### Tuning the density of Bi3SbTe6 (R3m) through the biaxial strain in the (0001) plane

We want the density of Bi3SbTe6 (R3m) to equal 7.465 g/cm³, within 0.010 g/cm³. The setting we vary is the biaxial strain in the (0001) plane. Each run is a PBE+D3(BJ) calculation in VASP. Only the following settings can be chosen for a run: -2, -1, 0, +1 and +2 %.

The first run is at 0 %. It gives 7.603 g/cm³. The current value is too high. Here the physics helps, since stretching a crystal usually lowers its density. The next setting is therefore +2 %. It gives 7.470 g/cm³. That is what we wanted. The target of 7.465 g/cm³ is reached within the tolerance, and the search ends after two runs.